# Strain along [001] under uniaxial stress required for a given band gap in LaTiAlPbO6 (F-43m)

The strain along [001] under uniaxial stress giving a band gap of 3.785 eV ± 0.010 eV for LaTiAlPbO6 (F-43m) is sought. Runs are made with HSEsol in VASP. Prior to these calculations, all structures had been relaxed with PBEsol. Runs are possible only at the following settings: 0, +1, +2 and +3 %.

At 0 %, 3.810 eV is obtained. Since the first run, at the outermost setting, came out too high, the search is confined to the settings on one side of it. The next run, at +2 %, gave 3.710 eV. The runs at 0 % and +2 % lie on either side of the target, so +1 % is tried. 3.757 eV is obtained. No available setting reaches 3.785 eV within the tolerance. The target falls between the results at 0 % and +1 %, two neighbouring settings. Of these, 0 % is closer, with 3.810 eV. A linear estimate between the two results places the target at about +0.5 %.